## Finding the strain along [1-100] under uniaxial stress that gives LaPt5 (P6/mmm) a chosen density

The strain along [1-100] under uniaxial stress is varied for LaPt5 (P6/mmm). The aim is a density of 16.82 g/cm³, with a tolerance of 0.01 g/cm³. UPET computes each run with PET-OMAD-S. Only the following settings can be computed: -1.6, -0.8, 0, +0.8 and +1.6 %.

At +1.6 %, the first run yields 16.63 g/cm³. The value so far is too low. We know that stretching a crystal usually lowers its density. The next setting is therefore 0 %. It gives 16.73 g/cm³. The linear estimate from the last two runs is about -1.44 %. We run the nearest setting, -1.6 %. The result is 16.82 g/cm³. The result is close enough to 16.82 g/cm³. No further run is needed.